**A crystal of required band gap, sought among crystals of three elements**

Which of 11 crystals of three elements has a band gap of 1.78 eV, within 0.07 eV? The band gap is calculated for one candidate at a time with RPBE in Elk. The crystal structures had previously been relaxed with PBE.

For all candidates the mean atomic mass is available in advance:

<table>
<tr><th>candidate</th><th>structure</th><th>mean atomic mass (u)</th></tr>
<tr><td>Al2AsP</td><td>P3m1</td><td>39.96</td></tr>
<tr><td>AlInS3</td><td>P6_3/mmc</td><td>47.60</td></tr>
<tr><td>CoNiSi2</td><td>Pmn2_1</td><td>43.45</td></tr>
<tr><td>ScGaN2</td><td>P-4m2</td><td>35.67</td></tr>
<tr><td>NbMoN2</td><td>P-3m1</td><td>54.22</td></tr>
<tr><td>ZnBi3N</td><td>Pm-3m</td><td>141.27</td></tr>
<tr><td>Y2InN3</td><td>Immm</td><td>55.78</td></tr>
<tr><td>SrTiO3</td><td>cubic perovskite</td><td>36.70</td></tr>
<tr><td>TiNbGe2</td><td>Pmm2</td><td>71.51</td></tr>
<tr><td>Al2AsP</td><td>P-4m2</td><td>39.96</td></tr>
<tr><td>Zn2AgAu</td><td>Heusler</td><td>108.90</td></tr>
</table>

Among crystals of three elements, a higher mean atomic mass has mostly gone with a smaller band gap in earlier results, and the choice is guided by this.

For CoNiSi2, the first candidate, the band gap comes out at 0.00 eV. With the result below the target, ScGaN2 follows, having a mean atomic mass of 35.67 u, which is lower. Its result is 1.89 eV. From the last two results, a linear estimate suggests a mean atomic mass of about 36.12 u. The remaining candidate nearest to this is SrTiO3 (36.70 u), giving 1.86 eV. The result exceeds the target. The next candidate is therefore Al2AsP (P3m1), whose mean atomic mass is higher at 39.96 u, and it yields 1.80 eV. As the value meets the target of 1.78 eV within the tolerance, the search ends with this crystal.